Calculations with LDA in GPAW were made to find at which biaxial strain in the (001) plane the band gap of Ca3PCl3 (Pm-3m) would come to 1.390 eV, with a tolerance of 0.010 eV. Before these calculations, the structures had been relaxed with a different method, PBEsol. Calculations could be performed at -3, -1.5, 0, +1.5 and +3 %, and at these settings alone.

Starting at 0 %, the calculation gave 1.573 eV. As the result lay above the target and the direction was not yet known, a second run was made at +1.5 %. This gave 1.600 eV. Going the other way, to -1.5 %, gave 1.485 eV, since the last step had led away from the target. By a linear estimate through the last two points, the target lay at about -4.0 %. At -3 %, the nearest setting that could be used, the result was 1.384 eV. The run at -3 %, with 1.384 eV, met the target. In all, four runs had been made.